The question addressed was at what pressure the maximum zone-centre phonon frequency without LO shift of ZnCd2SeS2 (P3m1) would be 328.1 cm⁻¹, with a tolerance of 2.0 cm⁻¹. It was answered by a series of PBEsol calculations in VASP 6.6.1. The calculations were restricted to 0, 1.5, 3, 4.5 and 6 GPa, and no other settings were available.

The search began at 0 GPa, where the result was 300.8 cm⁻¹. Because the opening run sat at an extreme of the range and its result fell short of the target, the search continued from the one side left open. Setting 1.5 GPa was tried next and yielded 310.4 cm⁻¹. A straight line through the last two results reached the target at about 4.3 GPa. The nearest available setting was 4.5 GPa, which gave 328.1 cm⁻¹. This value satisfied the tolerance set for the target, and the search finished after three runs in total.